# Biaxial strain in the (001) plane as a control on the effective hole mass of MgSiN2 (Pna2_1)

We ask at which biaxial strain in the (001) plane the effective hole mass of MgSiN2 (Pna2_1) reaches 1.387 mₑ, within 0.005 mₑ, and answer with PBEsol+D3 calculations in SIESTA. The structures come from an earlier relaxation with PBE. Runs are available at -0.8, 0, +0.8 and +1.6 % and at no other setting, so the answer must be one of these.

Our first setting is 0 %. It gives 1.401 mₑ.

Too high. With only one run we lack a direction, so we calculate at +0.8 % and find 1.374 mₑ.

The search ends without a match. Between the neighbouring settings 0 % and +0.8 % the result crosses 1.387 mₑ, yet both miss the tolerance. +0.8 % gives the nearest value, 1.374 mₑ, and the crossing lies at about +0.41 % by linear interpolation.